The search covers 8 crystals with the Heusler structure that contain silicon. Target: a density of 13.39 g/cm³, tolerance 0.20 g/cm³. Each candidate is calculated separately with r2SCAN in GPAW.

For guidance, the already known mean atomic mass of the candidates is tabulated below.

| candidate | mean atomic mass (u) |
|---|---|
| LiCo2Si | 38 |
| Ni2CuSi | 52 |
| Ru2SiGe | 76 |
| MgIr2Si | 109 |
| Li2CdSi | 39 |
| LiNi2Si | 38 |
| LiCu2Si | 41 |
| MnCo2Si | 50 |

Among crystals with the Heusler structure that contain silicon, mean atomic mass and density mostly rise together in earlier results: a higher mean atomic mass goes with a higher density. The search uses this. The search starts with Ru2SiGe, which gives 9.64 g/cm³. To raise the value, a crystal with a higher mean atomic mass is taken: MgIr2Si, at 109 u. Its result is 13.51 g/cm³. Result accepted: MgIr2Si, with 13.51 g/cm³. This meets the target of 13.39 g/cm³ after two runs.